Among 10 crystals that contain silicon, one with a volume per atom of 10.252 Å³, within 0.600 Å³, is sought. The volume per atom is calculated for one candidate at a time at the LDA level with Quantum ESPRESSO.

The candidates are listed below together with their known mean atomic masses.

| candidate | structure | mean atomic mass (u) |
|---|---|---|
| ZrSi | Cmmm | 60 |
| MgSiO3 | C2/c | 20 |
| TiTaSi2 | P4/mmm | 71 |
| ZrSi2 | Fddd | 49 |
| SiC | WC type | 20 |
| Si2GeO6 | C2 | 25 |
| SiGePb2O8 | Pm | 54 |
| SiGeSn2 | Pmm2 | 85 |
| HfSiO4 | I4_1/a | 45 |
| ZrSiSe4 | I4_1/amd | 73 |

Among crystals that contain silicon, a larger volume per atom has mostly been found together with a higher mean atomic mass in earlier work. The selection is guided accordingly.

1. ZrSi2 is calculated first and gives 15.915 Å³.
2. The result lies above the target, and the next candidate is therefore Si2GeO6, whose mean atomic mass is lower at 25 u. A value of 12.414 Å³ is obtained.
3. As the result is too high, MgSiO3 is calculated next, its mean atomic mass of 20 u being lower. It yields 10.475 Å³.

This result is within the tolerance, so this crystal was identified as the one sought.